The shear modulus of crystals of space group R3: a screening study

Here the question is which of 14 crystals of space group R3 reaches a shear modulus of 76.1 GPa, give or take 3.0 GPa. The shear modulus is computed for one candidate at a time, with PET-OMat-S+D3(BJ) in UPET.

Earlier calculations provide the volume per atom of all candidates, listed here.

| candidate | volume per atom (Å³) |
|---|---|
| AlGaIn2S6 | 19.666 |
| Zr3Si3N8 | 11.711 |
| TiPbI6 | 38.710 |
| Sr2CaGa3Si3H3 | 17.568 |
| LaFe2BiO6 | 12.404 |
| Zr3Ge3N8 | 12.673 |
| LuScCl6 | 26.975 |
| Sr2CaGa3Sn3H3 | 20.804 |
| Li2ZrWO6 | 10.825 |
| AlGa4InSb6 | 29.869 |
| Li2WSnO6 | 10.598 |
| Li2ZrSO6 | 9.201 |
| Hf3Si3N8 | 11.562 |
| Ge3Sn3N8 | 13.239 |

We can use a trend from earlier results for crystals of space group R3: those with a larger volume per atom mostly show a lower shear modulus.

1. Starting with Li2WSnO6, we obtain 84.0 GPa.
2. The value is too high. Zr3Ge3N8, whose volume per atom is larger at 12.673 Å³, comes next and gives 54.7 GPa.
3. We next take Li2ZrWO6, whose volume per atom of 10.825 Å³ is closest to the linear estimate of 11.157 Å³ from the last two results. It gives 77.4 GPa.

This crystal therefore meets the target of 76.1 GPa, and the search is complete.